Looking for a maximum zone-centre phonon frequency without LO shift of 334 cm⁻¹ within 10 cm⁻¹ among 9 crystals that contain indium, calculating one candidate at a time with LDA in SIESTA.

Known mean atomic mass values for the candidates:

| candidate | structure | mean atomic mass (u) |
|---|---|---|
| In4As3P | P-43m | 89.4 |
| In3Cu2 | P-3m1 | 94.3 |
| In4Sb3P | P-43m | 106.9 |
| GaInTeSe | P-6m2 | 97.8 |
| ScInN2 | R-3m | 46.9 |
| GaInS2 | P6_3mc | 62.2 |
| KInO2 | R-3m | 46.5 |
| InSbTe2S | R3m | 104.8 |
| Al2InSb2As | P3m1 | 81.2 |

Earlier results for crystals that contain indium show that those with a higher mean atomic mass mostly have a lower maximum zone-centre phonon frequency without LO shift, which helps pick the next candidate. Run 1 is In4Sb3P, and the maximum zone-centre phonon frequency without LO shift comes out as 284 cm⁻¹. Below target. Next is In3Cu2, with a lower mean atomic mass (94.3 u). Result: 191 cm⁻¹. That went the wrong way for In3Cu2. Mean atomic mass clearly isn't the whole story, but the search goes on. Since the result is too low, we go to a lower mean atomic mass: GaInS2, at 62.2 u, gives 335 cm⁻¹. That matches 334 cm⁻¹ within the tolerance, so this is our crystal.